At which pressure does the lattice parameter c of BaCaHfTiO6 (I-4) come to 7.9456 Å, within 0.0040 Å? Calculations with LDA in VASP answer this. Only the settings 0, 2.5, 5, 7.5 and 10 GPa can be used for the calculations.

A first run at 5 GPa gives 7.9891 Å. So far the result is too high. It is known that pressure usually shortens the lattice parameters, and this points to 7.5 GPa as the next setting. That run gives 7.9677 Å. From the last two runs, a linear estimate places the target near 10.1 GPa. The run at 10 GPa, the nearest available setting, gives 7.9476 Å. That result is close enough to 7.9456 Å, and the search stops.